**A search over crystals of space group P-43m for a given minimum direct gap**

We want to find, among 11 crystals of space group P-43m, one with a minimum direct gap of 2.80 eV, give or take 0.08 eV. I calculate the minimum direct gap with LDA in FLEUR MaX-R8.1 for one candidate after the other. These values were computed on structures that had already been relaxed with PBE. The mean atomic mass of each candidate is already known and is listed below.

| candidate | mean atomic mass (u) |
|---|---|
| Al4AsP3 | 34.5 |
| Ga4AsP3 | 55.8 |
| Cd4Te3Se | 113.9 |
| SiC7 | 14.0 |
| GaB3P4 | 28.3 |
| GeC7 | 19.6 |
| AlIn3P4 | 61.9 |
| Al3GaP4 | 34.3 |
| LiAg3Cl4 | 59.0 |
| GaIn3P4 | 67.3 |
| SnC7 | 25.3 |

For crystals of space group P-43m, earlier results suggest that the mean atomic mass and the minimum direct gap mostly move in opposite directions: a higher mean atomic mass tends to mean a smaller minimum direct gap. I chose the candidates with this in mind.

First came GeC7. Its minimum direct gap came out at 2.46 eV. The result lies below the target. The next candidate was SiC7, with a lower mean atomic mass of 14.0 u, and it gave 2.83 eV. That matches the target of 2.80 eV within the tolerance, so this is the crystal I was looking for. It took two runs to find it.